The biaxial strain in the (0001) plane at which the minimum direct gap of Si4Ge (R-3m) attains 1.26 eV, within 0.01 eV, was located by means of PBE calculations in Quantum ESPRESSO 7.5. Runs are available at -1.5, -1, -0.5 and 0 % and at no other settings.

The first calculation, at 0 %, gave 1.20 eV. The result at the limiting setting was too low, which left a single direction open for the search. The value obtained with -1 % was 1.33 eV. A linear estimate based on the last two runs places the target near -0.46 %. We therefore calculated at -0.5 %, the closest available setting, and obtained 1.26 eV. With this value inside the tolerance, the search was concluded.